For SiS2 (CdI2 type), the aim was to find the strain along [11-20] under uniaxial stress at which the volume per atom came to 17.98 Å³, to within 0.01 Å³. This was done by calculations with r2SCAN+D3(BJ), using the unnamed plane-wave code. Calculations could be performed at -1, -0.5, 0, +0.5 and +1 %, and at these settings alone.

Starting at 0 %, the calculation gave 18.11 Å³. So far the result had been too high. It is known that stretching a crystal usually gives it more volume. The search therefore moved to -1 %, and this gave 17.99 Å³. The result was therefore close enough to the target of 17.98 Å³, and no further runs were made.